## The volume per atom of CrC (WC type) and the biaxial strain in the (0001) plane needed to hit the target

The question was what biaxial strain in the (0001) plane brings the volume per atom of CrC (WC type) to 8.04 Å³, give or take 0.02 Å³. I searched for the answer with PBE in CP2K. Runs are possible only at -3, -2, -1 and 0 %.

At 0 %, the first result was 8.30 Å³.

The last result was too high, and since stretching a crystal usually gives it more volume, -1 % was the sensible next setting. That run gave 8.17 Å³.

A straight line through the last two runs reaches the target at about -2.0 %. The nearest setting I could use was -2 %, and it gave 8.05 Å³.

This meets the target of 8.04 Å³ within the tolerance, and I ended the search after three runs.